### Locating a target strain normal to the plane for Sn4Se5S3 (Cm) by scanning the biaxial strain in the (100) plane

This work finds, by PBE+D3(BJ) calculations with the unnamed code, the biaxial strain in the (100) plane for which the strain normal to the plane of Sn4Se5S3 (Cm) equals 1.965 % to within 0.200 %. The accessible settings are limited to -2, -1, +1 and +2 %.

We start at +1 % and obtain −1.103 %. At this stage the result is too low. It is known that a crystal that is stretched in a plane usually gets thinner across it. The search therefore moves to −1 %, which yields 0.979 %. The linear estimate from the last two runs is about −1.9 %. At −2 %, nearest to it, the result is 1.932 %. This value is within the tolerance, and the search stops here after three runs.